Which of 12 crystals of the Cu3Au type has a Fermi velocity of 2.65 ×10⁵ m/s, within 0.06 ×10⁵ m/s? The Fermi velocity is calculated one candidate at a time with PBE in SIESTA. All structures had first been relaxed using PBEsol.

The table below gives the known mean atomic mass for each candidate.

| candidate | mean atomic mass (u) |
|---|---|
| FePt3 | 160.27 |
| Ni3Pt | 92.79 |
| ScPt3 | 157.55 |
| GaFe3 | 59.31 |
| MnCo3 | 57.93 |
| TiPd3 | 91.78 |
| Co3Au | 93.44 |
| FeCu3 | 61.62 |
| Fe3Ni | 56.56 |
| ScIr3 | 155.40 |
| InAg3 | 109.61 |
| AlPt3 | 153.06 |

Earlier data on crystals of the Cu3Au type show a trend. A higher mean atomic mass mostly comes with a higher Fermi velocity.

1. The first candidate is ScIr3. Its Fermi velocity comes out at 4.09 ×10⁵ m/s.
2. The value is above the target, so we pick a lower mean atomic mass. AlPt3 has 153.06 u and gives 3.90 ×10⁵ m/s.
3. To bring the value down, a crystal with a lower mean atomic mass is chosen. This is Co3Au (93.44 u), which gives 3.44 ×10⁵ m/s.
4. Too high. Next is TiPd3, whose mean atomic mass is lower at 91.78 u. The result is 2.53 ×10⁵ m/s.
5. To bring the value up, a crystal with a higher mean atomic mass is chosen. This is Ni3Pt (92.79 u), which gives 2.66 ×10⁵ m/s.

This meets the target of 2.65 ×10⁵ m/s. The search ends here.